The task is to find out at which biaxial strain in the (001) plane the mean nearest-neighbour distance of CeDyFe2Si2 (P4mm) equals 2.4983 Å, within 0.0009 Å, using calculations with PBEsol in VASP. For this question, the runs are limited to -1, -0.5, 0, +0.5 and +1 %. Other settings cannot be computed here.

The first run, at 0 %, gives 2.4888 Å. So far the value is too low. Here some physics helps: stretching a crystal usually moves its atoms apart. Following that, we try +0.5 % and get 2.4935 Å.

If we draw a straight line through the last two results, it hits the target at about +1.01 %. We run the nearest available setting, +1 %, and get 2.4984 Å. Good, that lies within the tolerance of the target value. The search ends here.